The band gap of crystals that contain indium and the choice of one crystal to match a target

Out of 12 crystals that contain indium, the aim was to find one with a band gap of 1.7 eV, allowing 0.1 eV. Candidates were calculated one after another with AM05 in Quantum ESPRESSO. The structures used here had first been relaxed with a different method, PBEsol. The mean atomic mass of each candidate was already known and was listed in the table below.

| candidate | mean atomic mass (u) |
|---|---|
| AlInAsP (R3m) | 61.92 |
| InBi (P4/nmm) | 161.90 |
| TaVIn2O8 (Amm2) | 49.13 |
| Al2GaInN4 (P4/mmm) | 36.82 |
| In2SbAs (P-4m2) | 106.58 |
| GaInN2 (P3m1) | 53.14 |
| AlInP2 (R3m) | 50.94 |
| ScAlInN3 (P3m1) | 38.13 |
| InAs (zinc blende) | 94.87 |
| Al4InN5 (R3m) | 29.28 |
| YInCu2O4 (P-3m1) | 49.35 |
| In3AsP2 (Cm) | 80.22 |

The choice was guided by earlier results for crystals that contain indium: among them, a higher mean atomic mass mostly came with a smaller band gap.

The search started with InBi. Its band gap was 0.0 eV.

The last value fell short of the target, so In2SbAs, with its lower mean atomic mass of 106.58 u, was calculated next, giving 0.0 eV.

Since the value was below the target, the search moved to a lower mean atomic mass with ScAlInN3, at 38.13 u, which gave 1.6 eV.

This crystal fell within the tolerance, so the search was complete after three runs.